Calculations with PBE+D3(BJ) in VASP are used to establish the biaxial strain in the (0001) plane that gives InSe (P6_3/mmc) a volume per atom of 29.606 Å³, to within 0.040 Å³. No settings other than 0, +0.5, +1 and +1.5 % are available for runs.

The search is begun at 0 %, where 29.534 Å³ is found.

Because stretching a crystal usually gives it more volume, a value that is too low indicates on which side the search should continue. Accordingly, +0.5 % is tried next, and 29.729 Å³ is obtained. No available setting gives a result within the tolerance. The target of 29.606 Å³ lies between the results for 0 % and +0.5 %, which are neighbouring settings, but neither result is close enough. The closest is obtained at 0 %, with 29.534 Å³. A straight line between the two results reaches the target at about +0.18 %.